This section concerns the biaxial strain in the (001) plane needed for the mean nearest-neighbour distance of HfNbPb2O6 (P4/mmm) to reach 2.2198 Å, within a tolerance of 0.0010 Å. I ran optB88-vdW calculations in CP2K at successive settings. Calculations can be carried out only at the following settings: -1.5, -0.75, 0 and +0.75 %.

The initial calculation at +0.75 % resulted in 2.2254 Å.

The value obtained so far was too high. Since stretching a crystal usually moves its atoms apart, I chose 0 % as the next setting, which gave 2.2204 Å.

The result agrees with the target within the tolerance, and the search was complete after two runs.